Among 14 crystals that contain calcium, one with a bulk modulus of 127.81 GPa, within 5.00 GPa, was to be found. Candidates were calculated one at a time with LDA in GPAW.

The formation energy of each candidate is known from earlier calculations and is listed below.

```
candidate              formation energy (eV/atom)
Ca3ZnO4 (Pm-3m)                            -2.813
SrCaO2 (R-3m)                              -3.168
Ca2ZrPbO6 (P4/mmm)                         -2.651
CaScGeH (P-6m2)                            -0.643
CaLiBi (half-Heusler)                      -0.770
CaClF (P4/nmm)                             -3.472
CaZn3O4 (Pm-3m)                            -1.927
BaCaPt3O8 (R3m)                            -1.621
CaO (rock salt)                            -3.324
NaCaP (P-62m)                              -0.861
BaCa2Sb2 (P-3m1)                           -1.091
SrCaRu4P4 (Cmmm)                           -0.969
Na2Ca3Te4 (P-43m)                          -1.174
SrCaFe4As4 (Cmmm)                          -0.662
```

Among crystals that contain calcium, earlier results indicate that the bulk modulus is mostly lower where the formation energy is higher. This served as a guide in the search.

The search was started with Ca2ZrPbO6, which gave 161.97 GPa. To bring the result down, CaZn3O4 was taken next, as its formation energy of -1.927 eV/atom is higher. It gave 176.90 GPa. For CaZn3O4, the result went the wrong way, which shows that the formation energy does not decide everything. The search was continued from there. To bring the result down, NaCaP was taken next, as its formation energy of -0.861 eV/atom is higher. It gave 50.08 GPa. The last two results, joined by a straight line, reach the target at a formation energy of about -1.514 eV/atom. The candidate nearest to this, BaCaPt3O8 (-1.621 eV/atom), gave 129.48 GPa. The tolerance is met, so this is the crystal that was being looked for.